The search seeks, among 13 crystals that contain chlorine, one with a density of 3.403 g/cm³ to within 0.090 g/cm³, calculating each candidate in turn with PBE in GPAW 26.7.0. Known values of mean atomic mass for the candidates are as follows.

\begin{tabular}{lr}
\hline
candidate & mean atomic mass (u) \\
\hline
BiCl2F (P4/mmm) & 74.7 \\
Rb2Ge2I3Cl3 (Pmmm) & 80.3 \\
K2ReCl2F4 (P4/mmm) & 45.7 \\
BaBrCl (P4/nmm) & 84.2 \\
LiCl (CsCl type) & 21.2 \\
Y2Ni3PCl (R3m) & 60.0 \\
Ba4HCl4F3 (I-42m) & 62.4 \\
InHCl2 (P4/mmm) & 46.7 \\
CsScCl3 (cubic perovskite) & 56.8 \\
Cs4HCl2F (Cmmm) & 77.8 \\
K2PdCl6 (Fm-3m) & 44.1 \\
VWCl2F6 (Fm-3m) & 42.0 \\
Na4Br3Cl (Pm-3m) & 45.9 \\
\hline
\end{tabular}

The choice is guided by earlier results for crystals that contain chlorine, in which the density is mostly higher where the mean atomic mass is higher.

Starting with Ba4HCl4F3, the result is 4.305 g/cm³. To lower the result, K2ReCl2F4, with a lower mean atomic mass of 45.7 u, is calculated next: 3.388 g/cm³. This crystal is therefore the one sought, and the search ends.